Using UPET with PET-OMAD-S, we search for the pressure at which the density of Nb2Mo2CN3 (P3m1) equals 8.655 g/cm³ to within 0.008 g/cm³. We are restricted here to a fixed set of settings, namely 0, 1.5, 3, 4.5 and 6 GPa.

The first run, at 0 GPa, gives 8.629 g/cm³. We know that pressure raises the density. With the current value too low, this points to 3 GPa as the next setting, and the run there gives 8.711 g/cm³. Fitting a straight line to the last two points, we expect the target at roughly 1.0 GPa. The closest available choice, 1.5 GPa, yields 8.671 g/cm³. Since the neighbouring settings 0 GPa and 1.5 GPa give results on either side of the target of 8.655 g/cm³, and both fall outside the tolerance, the search cannot succeed with the settings available. The nearer result belongs to 1.5 GPa, at 8.671 g/cm³. Linear interpolation between the two suggests a setting of about 0.9 GPa.